# HfO2 (fluorite): adjusting pressure to reach a required density

At which pressure does the density of HfO2 (fluorite) reach 10.75 g/cm³, within 0.02 g/cm³? This is answered by calculations with PBE in Quantum ESPRESSO 7.5. The setting can take only the values 0, 4, 8 and 12 GPa, and each run uses one of these.

At 8 GPa, the starting point, the result is 10.91 g/cm³. Result so far: too high. Physical basis for the next step: pressure raises the density. Next setting: 0 GPa, giving 10.59 g/cm³. A straight line through the last two points puts the target near 4.0 GPa. We run at 4 GPa, the nearest available setting, and obtain 10.75 g/cm³. The result lies within the tolerance of the target value, and the search stops after three runs.